I wanted one of 13 crystals that contain lanthanum with a transverse speed of sound of 2.34 km/s, within 0.07 km/s. The candidates were calculated one by one with PET-OMat-S in UPET. Known mean atomic mass for all candidates:

\begin{tabular}{lrr}
\hline
candidate & structure & mean atomic mass (u) \\
\hline
La2TiGaO6 & P4/mmm & 49.1 \\
La2Mg17 & R-3m & 36.4 \\
La2MgAu2Sn & P3m1 & 135.8 \\
LaNiCu4 & Cmmm & 75.3 \\
LaFe5 & P6/mmm & 69.7 \\
LaY3Al8 & C2/m & 51.8 \\
La2MoO6 & P-31m & 52.2 \\
LaGdPt2Bi2 & P-4m2 & 184.0 \\
LaOs3Si2 & P6/mmm & 127.6 \\
LaYRh2As2 & Pmm2 & 97.2 \\
La2TiFeO6 & Fm-3m & 47.8 \\
La4Ga2N5 & C2/m & 69.6 \\
LaSc7 & P-6m2 & 56.7 \\
\hline
\end{tabular}

What helps here is that, in earlier results for crystals that contain lanthanum, a higher mean atomic mass has mostly come with a lower transverse speed of sound. So the mean atomic mass can guide which one to check.

Starting with La2TiFeO6, the calculated transverse speed of sound is 3.36 km/s. Too high. Moving to a higher mean atomic mass, the next candidate is LaYRh2As2 (97.2 u), which gives 1.70 km/s. A straight-line fit to the last two points suggests a mean atomic mass of about 78.2 u. That makes LaNiCu4 (75.3 u) the best remaining pick, and it comes out at 2.14 km/s. Drawing a straight line through the previous two points, the target should be near a mean atomic mass of 65.3 u. The nearest remaining candidate is La4Ga2N5, at 69.6 u, which gives 2.36 km/s. La4Ga2N5 meets the target with 2.36 km/s, against 2.34 km/s, after four runs.